Identification of a crystal of prescribed band gap among crystals of space group Cm

Calculations with revTPSS in VASP were performed for one candidate at a time, in order to identify among 10 crystals of space group Cm one whose band gap is 0.450 eV, within 0.020 eV. The crystal structures had previously been relaxed with PBE+D3(BJ).

Each candidate's mean atomic mass, known beforehand, is shown below.

| candidate | mean atomic mass (u) |
|---|---|
| Zr2Se3S | 75 |
| ReMo2S6 | 63 |
| Sb3AsTe3Se3 | 106 |
| LaNbS4 | 60 |
| ReMo3TeS7 | 69 |
| Bi4TeSe3S2 | 126 |
| Bi4TeSeS4 | 117 |
| Ga3In3Te2Se4 | 94 |
| ScSb3Te3Se3 | 103 |
| Bi4TeSe2S3 | 122 |

Earlier results for crystals of space group Cm show that those with a higher mean atomic mass mostly have a larger band gap. This relation was used to guide the choice of candidates.

1. The first candidate is ReMo2S6, whose band gap was calculated as 0.000 eV.
2. This result is too low, so a candidate with a higher mean atomic mass was taken next: Bi4TeSeS4, with a mean atomic mass of 117 u. It gave 0.460 eV.

With this, the sought crystal was found after two runs in total.